# Determination of the share of Ga replaced by In that gives AlGa3O6 (R3) a specified density

The objective is a density of 5.704 g/cm³ for AlGa3O6 (R3), to within 0.040 g/cm³, by adjusting the share of Ga replaced by In. Each run is a PBE calculation in Quantum ESPRESSO. Only the following settings can be evaluated: 0, 33.3, 66.7 and 100 %.

The search begins at 66.7 %, which gives 6.383 g/cm³. This is above the target. As a single run does not show in which direction to move, a second run is made at 0 %. It gives 5.694 g/cm³. This is within the tolerance of the target, and the search ends.